This section searches 12 crystals of space group R-3 for one whose Debye temperature equals 530 K, allowing a deviation of 20 K. Each candidate is calculated separately in SevenNet with SevenNet-l3i5.

For each candidate, the volume per atom has been determined in previous calculations, as summarised in the table below.

```
candidate      volume per atom (Å³)
WSe3O12                       10.62
HfNiO3                        11.45
Sr2LaTaO6                     15.59
Lu2ScAlO6                     11.51
Ba6Na2BiSbO12                 17.65
CdPtCl6                       23.46
Lu3AlO6                       12.48
HfMnO3                        12.47
MgRuO3                        10.82
Al3InO6                       10.37
Ti2MnCdO6                     11.74
SnPbBi2O6                     16.95
```

As earlier results for crystals of space group R-3 show, those with a larger volume per atom mostly have a lower Debye temperature, and this relationship informs the order in which candidates are examined.

The first candidate is CdPtCl6, with a Debye temperature of 184 K. Since the result falls short of the target, the next candidate is chosen with a smaller volume per atom. This is Sr2LaTaO6, with a volume per atom of 15.59 Å³, and its calculation yields 362 K. This value is too low, so a crystal with a smaller volume per atom is considered next: HfNiO3, whose volume per atom is 11.45 Å³. It gives 402 K. To raise the result, a candidate with a smaller volume per atom is selected, namely Al3InO6 (10.37 Å³). It yields 700 K. Drawing a straight line through the two most recent results, the target corresponds to a volume per atom of roughly 10.99 Å³. Among the candidates left, MgRuO3, with 10.82 Å³, lies closest, and its calculation gives 445 K. The result is below the target, which points to a crystal with a smaller volume per atom. For WSe3O12, with a volume per atom of 10.62 Å³, the value obtained is 625 K. None of the untried candidates has a volume per atom between 10.62 Å³ and 10.82 Å³, which is the range that the results and the guiding rule indicate for the wanted crystal. The search is therefore closed without a result. The nearest value obtained was 445 K, for MgRuO3.